Crystals of four elements screened for a given mean nearest-neighbour distance

This search looked among 11 crystals of four elements for one with a mean nearest-neighbour distance of 2.1854 Å, within 0.0300 Å, calculating one candidate after another with PET-OMat-S+D3(BJ) in UPET.

For all candidates the mean atomic mass was known in advance:

| candidate | structure | mean atomic mass (u) |
|---|---|---|
| Li2ZrWO6 | R3 | 38 |
| Cu2HgSiTe4 | Ama2 | 108 |
| Zn3CdTe2S2 | P3m1 | 78 |
| Al3Ga2InAs6 | Cm | 65 |
| Cs2GePbI6 | Fm-3m | 131 |
| Nb2ZnCdS7 | C2 | 53 |
| AlIn2SbAs2 | P3m1 | 88 |
| Zn4Te2SeS | P-42m | 78 |
| InSbTe2Se | R3m | 114 |
| In4SbAsP2 | Amm2 | 90 |
| In2Sb2Te3S3 | Cm | 95 |

The candidates were ordered using earlier results for crystals of four elements: in those, a higher mean atomic mass mostly meant a larger mean nearest-neighbour distance. The search began with AlIn2SbAs2, which gave 2.5859 Å. Too high, so the search moved to a lower mean atomic mass, choosing Nb2ZnCdS7 at 53 u. It gave 2.2979 Å. By a straight line through the last two points, the target lay at a mean atomic mass of about 39 u. Among the remaining candidates Li2ZrWO6 was nearest (38 u) and gave 1.9593 Å. The search ended without a match. From the results so far and the rule that guided the search, the wanted crystal was expected to have a mean atomic mass between 38 u and 53 u, but none of the untried candidates fell in that range. The closest result was that of Nb2ZnCdS7, at 2.2979 Å.